### Setting the biaxial strain in its plane for a target minimum direct gap in WPCl (single layer)

We look for the biaxial strain in its plane that gives WPCl (single layer) a minimum direct gap of 0.62 eV, within 0.01 eV, using rSCAN calculations in GPAW. The available runs cover 0, +1, +2 and +4 % and nothing in between.

At 0 %, the first calculation yields 0.91 eV. The search began at one boundary of the settings, where the value proved too high. Moving to the only side left, it tries +1 % and finds 0.84 eV. A linear estimate from the last two results points to about +4.1 %. We run the nearest available setting, +4 %, and get 0.62 eV. At +4 %, with 0.62 eV, the target of 0.62 eV is met. The search took three runs.